Among 14 point defects in crystals that contain silicon, the aim was to find one with a defect formation energy of 2.855 eV within 0.200 eV. The defect formation energy was calculated for one candidate at a time with LDA in CP2K 2026.2. The table below gives the maximum shift of a host atom for each candidate, as obtained in previous calculations.

| candidate | crystal structure | defect | max. shift of a host atom (Å) |
|---|---|---|---|
| CoNiSi4 | R-3m | Ni vacancy, cell of 23 atoms | 0.078 |
| Si2Ge3Sn | P3m1 | Sn-on-Ge antisite (site 1 of 6), cell of 48 atoms | 0.133 |
| SiC | P6_3mc | Si vacancy (site 3 of 3), cell of 47 atoms | 0.295 |
| SiGe4Sn | Cm | Ge-on-Sn antisite (next to 2 Ge and 2 Si), cell of 36 atoms | 0.127 |
| Si6Ge7Sn | R3 | Sn-on-Si antisite (site 1 of 2), cell of 28 atoms | 0.163 |
| Si5Ge2SnC4 | Cm | C vacancy (site 2 of 4), cell of 23 atoms | 0.208 |
| SiGe9 | I-4 | Ge-on-Si antisite, cell of 40 atoms | 0.035 |
| Mg4SiGe | P4/mmm | Ge-on-Si antisite, cell of 24 atoms | 0.000 |
| Zr4Co7Si6 | Im-3m | Zr vacancy, cell of 33 atoms | 0.162 |
| Si2Ge | P3m1 | Si-on-Ge antisite (site 2 of 4), cell of 36 atoms | 0.034 |
| SnGeSiC | P3m1 | Sn vacancy, cell of 35 atoms | 0.429 |
| Si3Ge4Sn | P3m1 | F interstitial, cell of 33 atoms | 0.043 |
| NaAlSi | P4/nmm | Al-on-Na antisite, cell of 24 atoms | 0.089 |
| MoSiC2 | P6_3mc | C interstitial, cell of 33 atoms | 0.682 |

Earlier results for point defects in crystals that contain silicon had shown a tendency for those with a larger maximum shift of a host atom to have a higher defect formation energy as well, and the search made use of this.

The initial candidate, the F interstitial in Si3Ge4Sn, gave a defect formation energy of −2.854 eV. The result was too low, so a crystal with a larger maximum shift of a host atom was chosen next: the Sn vacancy in SnGeSiC, with a maximum shift of a host atom of 0.429 Å. It gave 3.521 eV. Since the value exceeded the target, the next candidate had a smaller maximum shift of a host atom. This was the Si vacancy in SiC (0.295 Å), which gave 6.969 eV. Contrary to the expected trend, the Si vacancy in SiC gave a value further from the target, which showed that the maximum shift of a host atom was not the sole factor. The search was continued. As the last result was too high, the search moved to a smaller maximum shift of a host atom and took the Ni vacancy in CoNiSi4 (0.078 Å), giving 2.823 eV. The calculation for the Ni vacancy in CoNiSi4 gave 2.823 eV, which met the target of 2.855 eV.